Target: a minimum direct gap of 3.3 eV, within 0.2 eV, among 10 crystals that contain silicon. Each candidate is calculated separately with AM05 in Quantum ESPRESSO. The geometries used here were relaxed with PBEsol first.

Here is the known mean atomic mass for every candidate:

| candidate | mean atomic mass (u) |
|---|---|
| CdSiH2O4 (Pm) | 26 |
| Si5Ge3 (P-43m) | 45 |
| Si3N4 (Fd-3m) | 20 |
| ZrHf2SiO8 (Pmm2) | 50 |
| Si2GeO6 (C222) | 25 |
| Si2Ge (I-4m2) | 43 |
| Si2GeO6 (C2) | 25 |
| MgSiP2 (I-42d) | 29 |
| SiO2 (P4_12_12) | 20 |
| SiO2 (I-42d) | 20 |

Guide for the choice: in earlier results for crystals that contain silicon, those with a higher mean atomic mass mostly have a smaller minimum direct gap.

Candidate 1 is MgSiP2, with a minimum direct gap of 1.2 eV. Too low. Going to a lower mean atomic mass, I picked Si3N4 (20 u), which gives 3.3 eV. That matches the target of 3.3 eV, and the search is done after two runs.